This entry follows a search among 12 crystals that contain tin for a formation energy of -2.28 eV/atom, to within 0.09 eV/atom. Each candidate was calculated in turn with PBE in the unnamed plane-wave code. Below are the candidates with their mean atomic mass, a property known in advance.

```json
[
  {"candidate": "K2La2Zr3SnO12", "structure": "I4mm", "mean atomic mass (u)": 47},
  {"candidate": "NiPdSn2", "structure": "Pmc2_1", "mean atomic mass (u)": 101},
  {"candidate": "NiCuAg4Sn2", "structure": "Pmm2", "mean atomic mass (u)": 99},
  {"candidate": "InSn", "structure": "Cmme", "mean atomic mass (u)": 117},
  {"candidate": "Si2SnO6", "structure": "C2", "mean atomic mass (u)": 30},
  {"candidate": "Sn3TeS2", "structure": "P-3m1", "mean atomic mass (u)": 91},
  {"candidate": "Zn4HgSnS6", "structure": "P-3m1", "mean atomic mass (u)": 64},
  {"candidate": "Zr5AuSn3", "structure": "P6_3/mcm", "mean atomic mass (u)": 112},
  {"candidate": "TiSn3O8", "structure": "C222", "mean atomic mass (u)": 44},
  {"candidate": "CaLa3Sn2", "structure": "P-3m1", "mean atomic mass (u)": 116},
  {"candidate": "TiSnPb2O6", "structure": "Pmm2", "mean atomic mass (u)": 68},
  {"candidate": "Si2Ge4SnPb", "structure": "Pm", "mean atomic mass (u)": 84}
]
```

Among crystals that contain tin, a higher mean atomic mass has mostly gone with a higher formation energy in earlier results, and the search uses this. The search begins with NiPdSn2, which gives -0.35 eV/atom. Above the target, so the search turns to a lower mean atomic mass. For TiSn3O8, with a mean atomic mass of 44 u, the result is -1.91 eV/atom. Drawing a straight line through the two most recent results gives a mean atomic mass of roughly 30 u. Among those left, Si2SnO6 (30 u) is nearest, and its result is -2.28 eV/atom. That settles it. This crystal is the one looked for, after three runs in total.